Calculations with PBEsol in GPAW 26.7.0 are carried out at several values of the pressure until the lattice parameter a of MnZn3Te3Se (Amm2) lies within 0.004 Å of 4.209 Å. Only the settings 0, 1, 2 and 4 GPa may be used for the runs.

The search begins at 4 GPa, which gives 4.172 Å.

It is known that pressure usually shortens the lattice parameters. With the current value too low, the appropriate next setting is therefore 2 GPa, giving 4.210 Å. That result lies within the tolerance, and the search is complete.